# Dependence of the Young's modulus of W (bcc) on the pressure

The question here is which pressure gives W (bcc) a Young's modulus of 343.0 GPa, within 1.0 GPa. It is answered by a series of PET-OMAD-S calculations in UPET. Calculations are available only at the settings 0, 2, 4 and 8 GPa.

At 0 GPa, the first calculation yields 314.4 GPa.

The result of the first run, made at an end of the range, is too low. Only settings on one side are left, and 4 GPa comes next, giving 328.6 GPa.

A straight line fitted to the previous two runs crosses the target at about 8.1 GPa. The next calculation uses the closest available setting, 8 GPa, and yields 343.0 GPa.

That result is within the tolerance, and the search is complete after three runs.